**Setting the pressure to obtain a given shortest interatomic distance for VN (Pm-3m)**

To find where the shortest interatomic distance of VN (Pm-3m) equals 1.929 Å within 0.001 Å, we vary the pressure and calculate each setting with PBEsol in the unnamed plane-wave code. We compute this quantity only at -2, -1, 0, 0.3, 0.7, 1.5, 3, 5 and 10 GPa.

The first run, at 0 GPa, gives 1.951 Å. Because pressure usually brings the atoms closer together and the present value is too high, we choose 3 GPa as the next setting. It gives 1.944 Å.

Drawing a straight line through the two latest results places the target at about 9.43 GPa. At the nearest setting, 10 GPa, we find 1.930 Å. With this value inside the tolerance around the target of 1.929 Å, the search concludes.